The question was which of 13 sheets that contain selenium had an electron affinity of 3.82 eV, within 0.08 eV. It was answered by HSE06+D3 calculations in VASP, one candidate after another. Values of the mean nearest-neighbour distance were available from earlier calculations for all candidates. They are collected in the table below.

```
candidate           form  mean nearest-neighbour distance (Å)
AlIn2Se3    single layer                                 2.49
Hf2TiSe4S2  single layer                                 2.55
ZrSn3Se8        2 layers                                 2.69
Mg2Al2Se5   single layer                                 2.45
BiSe2           3 layers                                 2.57
HfSe2           4 layers                                 2.66
MgPSe3          3 layers                                 2.29
Al2Se5          2 layers                                 2.40
AsSe2       single layer                                 2.36
SbSe2           4 layers                                 2.50
Ga2Se5      single layer                                 2.42
Sb2Te2Se        2 layers                                 2.90
In2TeSe         2 layers                                 2.74
```

The choice of the next candidate was guided by earlier results for sheets that contain selenium: in these, a larger mean nearest-neighbour distance was mostly found together with a larger electron affinity.

1. AlIn2Se3 was taken as the first candidate. Its electron affinity was 3.69 eV.
2. The value fell short of the target, so the search moved to a larger mean nearest-neighbour distance, taking SbSe2 (2.50 Å). It gave 3.81 eV.

The value was within the tolerance, so this crystal was taken as the result of the search.